Calculations with PBEsol, run in the unnamed plane-wave code, are used here to find which of 8 crystals that contain copper has a bulk modulus of 30.8 GPa, within a tolerance of 7.0 GPa, testing one candidate at a time.

The starting point is the formation energy of each candidate, which earlier calculations have already supplied:

```
candidate    structure  formation energy (eV/atom)
MgCuAgSiSe4        I-4                      −0.492
Ga2CoCu        Heusler                      −0.149
CdCuAgGeTe4        I-4                      −0.121
Na2LiCuTe2       P-6m2                      −0.680
ThCu2Si2        P4/nmm                      −0.598
AlCuIrRu          P3m1                      −0.074
NiCu2Ru         I4/mmm                       0.286
ScCu         CsCl type                      −0.274
```

For crystals that contain copper, earlier results suggest a useful rule: where the formation energy is higher, the bulk modulus is mostly higher too. This helps decide which candidate to try. First in line is Ga2CoCu, with a result of 161.7 GPa. This is too high, so the next candidate should have a lower formation energy: Na2LiCuTe2, with −0.680 eV/atom. It gives 29.1 GPa. With this, the target of 30.8 GPa is met within the tolerance, and the search among the crystals is over.